I want to know at what biaxial strain in the (001) plane the density of AlSb (zinc blende) comes to 4.088 g/cm³, within 0.009 g/cm³, and I determine this from PBE+D3 calculations run in CP2K. My runs are limited to -1.5, 0, +1.5 and +3 %.

The first run, at 0 %, gives 4.147 g/cm³.

It is known that stretching a crystal usually lowers its density. The value I have is too high, so I stepped to +1.5 % on the appropriate side and obtained 4.085 g/cm³.

That is within tolerance, so I stopped there.

Exactly 4.088 g/cm³ would need about +1.43 %, interpolated between the runs.